### Finding the biaxial strain in the (0001) plane at which Al4Se3S (P3m1) attains a chosen density

Using PBE+D3(BJ) in GPAW 26.7.0, I searched for the biaxial strain in the (0001) plane at which the calculated density of Al4Se3S (P3m1) equals 3.183 g/cm³ to within 0.005 g/cm³. Calculations can be carried out only at the following settings: 0, +0.8, +1.6 and +2.4 %.

The first run, at 0 %, gave 3.295 g/cm³.

Given that stretching a crystal usually lowers its density, and that the value so far was too high, the appropriate next setting was +1.6 %. At this setting I found 3.220 g/cm³.

A straight line through the last two runs reaches the target at about +2.39 %. The nearest available setting is +2.4 %, which gave 3.186 g/cm³.

The result agrees with the target within the tolerance, and the search was complete after three runs.